The task is to find the biaxial strain in the (100) plane at which HfNb2Pb3O9 (Cmmm) has a mean nearest-neighbour distance of 2.1922 Å. A deviation of 0.0002 Å is allowed. Each run uses WC in SIESTA. The runs are limited to -1, 0, +1 and +2 %.

The first run is at -1 %. It gives 2.1788 Å. The last result was too low. The next step follows from the fact that stretching a crystal usually moves its atoms apart. We therefore try +1 %. The run gives 2.1921 Å. The result agrees with 2.1922 Å within the tolerance. The search ends after two runs.